# Screening crystals that contain indium by volume per atom

A volume per atom of 14.63 Å³, to within 0.70 Å³, is wanted from among 14 crystals that contain indium. The volume per atom is worked out in SevenNet with SevenNet-0, one crystal at a time. Known in advance for every candidate is its mean atomic mass, given here.

| candidate | structure | mean atomic mass (u) |
|---|---|---|
| La2InNi2 | P4/mbm | 102.01 |
| LiGaInCuO4 | P3m1 | 39.88 |
| AlInCu2O4 | C2/m | 41.61 |
| Li3In | Cu3Au type | 33.91 |
| InAs | rock salt | 94.87 |
| GaIn2SbAs2 | P3m1 | 95.16 |
| GaInSb2 | P3m1 | 107.02 |
| AlInAu | half-Heusler | 112.92 |
| In2CuAg | P3m1 | 100.26 |
| In6AsP5 | C222 | 76.56 |
| InCuO2 | R-3m | 52.59 |
| LaInO3 | R-3c | 60.35 |
| ZnIn6SnN8 | P3m1 | 61.57 |
| AlInO3 | P6_3/mmc | 37.96 |

Among crystals that contain indium, a higher mean atomic mass has mostly gone with a larger volume per atom in earlier results. The search uses this as a guide, within crystals that contain indium.

First candidate: La2InNi2. It gives 22.70 Å³. Since the value is too high, ZnIn6SnN8 is chosen for its lower mean atomic mass of 61.57 u. Its result is 15.57 Å³. Joining the last two points with a straight line gives a mean atomic mass near 56.24 u. InCuO2, with 52.59 u, is nearest among the rest and gives 14.21 Å³. The crystal matches the target of 14.63 Å³, so no further crystals need checking.